For LuH2 (fluorite) I looked for the pressure that gives a lattice parameter a of 4.98 Å, accepting a deviation of up to 0.01 Å. The calculations were done with PBE in CP2K. For this check, calculations are possible at 0, 2, 4 and 8 GPa only, and I cannot add intermediate settings.

The first run, at 0 GPa, gives 5.01 Å.

The value so far is too high. Since pressure usually shortens the lattice parameters, I moved to 4 GPa, which gave 4.95 Å.

A linear estimate from the last two points puts the target near 2.0 GPa. I ran the closest setting, 2 GPa, and got 4.98 Å.

That is within tolerance, so I stopped there.